### How to find the strain along [001] under uniaxial stress that gives TaFeSe2O2 (P2/m) a wanted volume per atom

At which strain along [001] under uniaxial stress does the volume per atom of TaFeSe2O2 (P2/m) reach 15.57 Å³, within 0.01 Å³? We answer this with calculations using PBEsol in VASP. Runs are available at -1.5, -0.75, 0, +0.75 and +1.5 % and at no other settings.

To begin, we try −0.75 %. The result is 15.61 Å³.

It helps to recall that stretching a crystal usually gives it more volume. With the value too high, this points us toward −1.5 %, which gives 15.57 Å³.

We are now close enough to the target of 15.57 Å³, and the search is complete after two runs.